Search among crystals that contain magnesium for a chosen transverse speed of sound

This entry searches 10 crystals that contain magnesium for a transverse speed of sound of 2.065 km/s, within 0.100 km/s. Each candidate is calculated in turn with MACE-MPA-0 in MACE. Known values of mean atomic mass for the candidates:

```
candidate         mean atomic mass (u)
Mg3CuO4 (Pm-3m)                     25
MgCdSe2O8 (C2/m)                    35
Mg3Zn5Se8 (Pm)                      64
Mg4TeS3 (Pm)                        40
Mg3Te2S (I-4m2)                     60
Mg5SeS4 (R3m)                       33
Mg3Hg5O8 (Pm)                       75
MgSi2B2 (Pnnm)                      20
MgCdSeS (P3m1)                      62
MgBeO2 (Cm)                         16
```

Earlier data on crystals that contain magnesium link the mean atomic mass to the transverse speed of sound. A higher mean atomic mass there mostly means a lower transverse speed of sound. This directs the search.

MgSi2B2 is calculated first. It gives 4.414 km/s. The result is above the target. The next candidate should have a higher mean atomic mass. Mg3Te2S, at 60 u, gives 2.124 km/s. This crystal is the one sought. The search ends.